We have 10 films with (110) faces, and we want the one whose ionisation energy comes to 4.7 eV, give or take 0.1 eV. Each candidate gets its own r2SCAN calculation in the unnamed code. The table below lists the band gap for each candidate, taken from earlier calculations.

| candidate | crystal structure | film | band gap (eV) |
|---|---|---|---|
| AlAgSe2(110) | I-42d | 6.4 Å | 1.95 |
| BeSe(110) | zinc blende | 20.1 Å | 2.81 |
| Ga2GeTe(110) | I-42d | 8.4 Å | 0.88 |
| AlN(110) | zinc blende | 9.3 Å | 3.15 |
| ZrGeTe4(110) | Cmc2_1 | 3.9 Å | 1.49 |
| Pb2SeS(110) | P4mm | 9.2 Å | 1.20 |
| C(110) | diamond | 8.8 Å, H-capped | 2.51 |
| BaSe(110) | rock salt | 9.3 Å | 2.32 |
| Si2N2O(110) | Cmc2_1 | 4.7 Å | 3.97 |
| SnSiO4(110) | C222_1 | 15.3 Å | 3.27 |

Earlier results for films with (110) faces show that those with a larger band gap mostly have a higher ionisation energy, and we use this to guide the choice.

Starting with AlAgSe2(110), the ionisation energy is 6.1 eV. The result exceeds the target, so a smaller band gap is needed. Pb2SeS(110) has 1.20 eV and gives 4.7 eV. So this crystal is the one we wanted, and we are done.